# The thickness of a hydrogen-capped film with (10-10) faces at which SnC (wurtzite) reaches the wanted band gap

Our aim was to tune the thickness of a hydrogen-capped film with (10-10) faces until the band gap of SnC (wurtzite) came within 0.020 eV of 2.296 eV. All runs were done in CP2K with LDA. The geometries were relaxed first, using PBEsol, and then kept fixed for these calculations. Our choice was restricted to the settings we could actually run, which were 6.1, 9.2, 12.3 and 15.4 Å.

The first run, at 6.1 Å, gives 2.538 eV. The value from the first run, at the extreme setting, was too high. With only one direction left to go, we moved on to 9.2 Å. This run gave 2.283 eV. This meets the target of 2.296 eV within the tolerance, which ends the search.